Search among crystals that contain lithium for a target density

To identify which of 16 crystals that contain lithium had a density of 7.709 g/cm³ within 0.200 g/cm³, the candidates were calculated individually with PBEsol in VASP. The mean atomic mass of each candidate was already known and is listed in the following table.

| candidate | mean atomic mass (u) |
|---|---|
| Li2S3 (Cmc2_1) | 22 |
| LiPdPt3 (R3m) | 140 |
| Li3Cu (Cu3Au type) | 21 |
| KLiWCl6 (F-43m) | 49 |
| LiPbN (P4_2/mmc) | 76 |
| Li2HClO (Pnma) | 13 |
| LiAgSb2F12 (R-3m) | 37 |
| LiCuO2 (P3m1) | 26 |
| KLiBr2 (P4/mmm) | 51 |
| RbLiTa2O6 (Pmm2) | 55 |
| Li4AlGa3C4 (P-43m) | 26 |
| Ba2LiInO4 (P4/mmm) | 58 |
| Li4VO4 (I-4) | 16 |
| LiNbSO (C2/m) | 37 |
| LiZnF3 (Pnma) | 26 |
| Li2HSCl (Imma) | 16 |

For crystals that contain lithium, previous results indicated that the mean atomic mass and the density mostly rose together, those with a higher mean atomic mass having a higher density. This informed the selection.

1. For RbLiTa2O6, the first candidate, the calculated density was 7.160 g/cm³.
2. As the value fell short of the target, the next candidate was Ba2LiInO4, whose mean atomic mass was higher at 58 u. The result was 5.393 g/cm³.
3. The value for Ba2LiInO4 departed from the target rather than approaching it, indicating that factors other than the mean atomic mass were involved. Being too low, the result led to the choice of LiPbN, a crystal with a higher mean atomic mass of 76 u, which yielded 7.615 g/cm³.

With this result the search was complete, as the crystal met the target.